# Adjustment of biaxial strain in the (0001) plane to reach a prescribed minimum direct gap for MgGaInO4 (R3m)

For MgGaInO4 (R3m), the biaxial strain in the (0001) plane giving a minimum direct gap of 2.18 eV within 0.02 eV is located with PBE calculations in ABINIT. Prior to these calculations, the structures had been relaxed with PBEsol. Runs are restricted to -3, -1.5, 0, +1.5 and +3 %, and no other settings can be used.

The first run, at -1.5 %, gives 2.38 eV. Too high. A second run at -3 % is needed to establish the direction and gives 2.40 eV. The direction was wrong. A run on the other side, at 0 %, gives 2.29 eV.

From a straight line through the last two results, the target is expected at about +3.0 %. The run at +3 %, the nearest possible, gives 2.07 eV. A linear estimate from the last two runs puts the target near +1.5 %. At +1.5 %, the closest setting available, 2.18 eV is obtained. Since the target is reached within the tolerance, the search is complete.